The search covers 10 crystals of space group Cmmm and looks for a minimum direct gap of 5.65 eV within 0.20 eV. Each candidate is calculated in turn with PBEsol in the unnamed plane-wave code.

The table lists the formation energy for each candidate, taken from earlier calculations.

| candidate | formation energy (eV/atom) |
|---|---|
| Ti3PbO8 | -2.51 |
| NbSbO4 | -1.98 |
| RbKAl2F8 | -3.37 |
| RbKAl2H8 | -0.18 |
| RbKAl2Cl8 | -1.68 |
| Hf3GeO8 | -3.02 |
| Cs2Pb2I3Br3 | -1.29 |
| Ge3PbO8 | -1.45 |
| Mg3ZnO4 | -2.42 |
| LuSc2F9 | -3.98 |

Among crystals of space group Cmmm, earlier results show that a higher formation energy mostly goes with a smaller minimum direct gap. This guides the choice of candidates.

The first candidate is Mg3ZnO4, with a minimum direct gap of 3.35 eV. To raise the result, LuSc2F9 is tried, with a lower formation energy of -3.98 eV/atom. It gives 5.59 eV. The search stops here, since this crystal matches 5.65 eV.